At which biaxial strain in the (001) plane does the minimum direct gap of KInP2S7 (C2) come to 1.95 eV, within 0.01 eV? The question was answered with PBEsol calculations carried out in VASP 6.6.1. Runs are available at -2.25, -1.5, -0.75 and 0 % and at no other settings, which means the setting in question can only be one of these.

At 0 %, the first value obtained is 2.08 eV. The first run sat at one end of the available settings, and its value came out too high. That left settings on one side only, so the search moved to -0.75 %, which gave 2.05 eV. The result moved toward the target without reaching it, so the search goes on to -2.25 %, where the value is 1.95 eV. This lies within the tolerance, so the search ends here after three runs.